Calculations with PBE in GPAW are used to determine the thickness of a hydrogen-capped film with (001) faces at which the ionisation energy of Ge (P4_32_12) equals 5.091 eV, within 0.007 eV. Calculations are available only at the following settings: 5.4, 7.2, 9 and 10.7 Å.

Run 1 is made at 9 Å and gives 5.136 eV. This is above the target, and a single run does not show which way to go, so a second run is made at 5.4 Å. It gives 5.218 eV. The last change moved away from the target. The next run is therefore made at 10.7 Å, in the opposite direction, and gives 5.087 eV. With 5.087 eV at 10.7 Å, the target of 5.091 eV is met. In total, three runs were made.